### Selection from crystals of space group Imm2 by mean nearest-neighbour distance

Among 14 crystals of space group Imm2, a crystal with a mean nearest-neighbour distance of 2.4452 Å within 0.0200 Å is sought. The candidates are calculated one after another with r2SCAN in the unnamed plane-wave code. The following table gives the mean atomic mass of every candidate, which is known in advance.

<table>
<tr><th>candidate</th><th>mean atomic mass (u)</th></tr>
<tr><td>GaIn2Sb3</td><td>110.8</td></tr>
<tr><td>Cd4HgS5</td><td>81.1</td></tr>
<tr><td>Eu2MnCrSb4</td><td>112.2</td></tr>
<tr><td>ZnSiO3</td><td>28.3</td></tr>
<tr><td>Y2Sc2Ga2InN7</td><td>44.3</td></tr>
<tr><td>TaPd3Rh5</td><td>112.8</td></tr>
<tr><td>Al4GaSb5</td><td>78.6</td></tr>
<tr><td>Zn5TeSe3S</td><td>72.3</td></tr>
<tr><td>AlCuAg</td><td>66.1</td></tr>
<tr><td>YSc3InN5</td><td>40.9</td></tr>
<tr><td>Al2GaAs3</td><td>58.1</td></tr>
<tr><td>GaIn2AsN2</td><td>67.0</td></tr>
<tr><td>SiGe2Sn</td><td>73.0</td></tr>
<tr><td>Ga3Bi2P</td><td>109.7</td></tr>
</table>

Earlier results for crystals of space group Imm2 show that those with a higher mean atomic mass mostly have a larger mean nearest-neighbour distance. This trend was used to guide the choice of candidates.

A value of 2.5951 Å is found for the first candidate, AlCuAg. The value is too high, and Y2Sc2Ga2InN7, having a lower mean atomic mass of 44.3 u, is therefore examined. It gives 2.2061 Å. The last two results, joined by a straight line, indicate a mean atomic mass of approximately 57.7 u. The candidate closest to this, Al2GaAs3 (58.1 u), gives 2.4566 Å. This crystal is therefore the one that was sought, and the search was concluded after three runs.